**Searching over the biaxial strain in the (010) plane for a wanted band gap of Al2InN3 (Cm)**

We vary the biaxial strain in the (010) plane for Al2InN3 (Cm). The goal is a band gap of 1.18 eV, within 0.02 eV. The calculations use PBEsol in VASP 6.6.1. Only a fixed set of settings is available. These are 0, +1, +2 and +3 %.

We start at 0 %. The result is 1.62 eV. The first run was made at an extreme setting. Its result was too high. That leaves only the settings on one side. The next choice is +2 %, which gives 1.33 eV. A straight line through the last two runs reaches the target at about +3.0 %. The nearest available setting is +3 %. It gives 1.17 eV. The result agrees with 1.18 eV within the tolerance. The search ends after three runs.